We look among 12 crystals that contain lead for a minimum direct gap of 2.4 eV within 0.1 eV, calculating one candidate after another with vdW-DF-C09 in SIESTA. Before these calculations, the structures were relaxed using PBEsol.

The table gives the known mean atomic mass for every candidate.

| candidate | structure | mean atomic mass (u) |
|---|---|---|
| MgPbSb4O12 | P-31m | 50.6 |
| K2SnPbIBr5 | Pmmm | 93.1 |
| ZrSnPb2O6 | Fm-3m | 72.0 |
| BaSn2PbO6 | P4/mmm | 67.8 |
| CdPbSeS | R3m | 107.7 |
| SrPbSb4O12 | P-31m | 54.1 |
| SnPb3Te2Se2 | C2/m | 144.2 |
| Rb2SnPbIBr5 | Pmmm | 102.3 |
| Cs2SnPbIBr5 | Pmmm | 111.8 |
| ZnPbSb4O12 | P-31m | 52.9 |
| CaPbSb4O12 | P-31m | 51.5 |
| Pb4Se3S | Pmmm | 137.2 |

For crystals that contain lead, earlier results link a higher mean atomic mass mostly to a smaller minimum direct gap. The next candidate is picked accordingly.

For Pb4Se3S, tried first, the minimum direct gap comes out at 0.3 eV. Too low, hence ZrSnPb2O6, with mean atomic mass 72.0 u, which is lower. It gives 2.5 eV. So this crystal is the one sought.